# A target ionisation energy among sheets that contain oxygen

Target: an ionisation energy of 5.55 eV, within 0.20 eV, among 11 sheets that contain oxygen. Each candidate is calculated with HSE06@PBE in GPAW, one after the other. Before these calculations, all structures had been relaxed with PBE+D3(BJ). For each candidate, the band gap is already known from earlier calculations:

| candidate | form | band gap (eV) |
|---|---|---|
| ZrP2H2O6 | 2 layers | 6.397 |
| NbI2O | 2 layers | 1.608 |
| AlClO | 3 layers | 7.296 |
| Li4I2O | single layer | 5.441 |
| SnO | 2 layers | 2.835 |
| Nb2O5 | single layer | 4.817 |
| PtO2 | single layer | 3.215 |
| AgNO2 | 3 layers | 2.123 |
| SnPbO2 | 2 layers | 2.444 |
| ZrMo2O8 | 2 layers | 5.038 |
| HfO2 | single layer | 6.723 |

Among sheets that contain oxygen, a larger band gap mostly goes with a higher ionisation energy, according to earlier results. This guides the choice of candidates. First calculated is HfO2. Its ionisation energy comes out as 9.14 eV. To lower the result, the search moves to a smaller band gap, choosing SnPbO2 (2.444 eV). Its result is 5.89 eV. The last two results define a straight line that meets the target at a band gap of about 1.996 eV. The nearest remaining candidate, AgNO2 at 2.123 eV, yields 7.51 eV. Against expectation, AgNO2 moves the result away from the target. Since band gap does not account for everything, the search proceeds. Since the value is above the target, a crystal with a smaller band gap is chosen next. This is NbI2O, at 1.608 eV, and it gives 5.49 eV. With this value inside the tolerance, the crystal is the one sought, and the workflow finishes after four runs.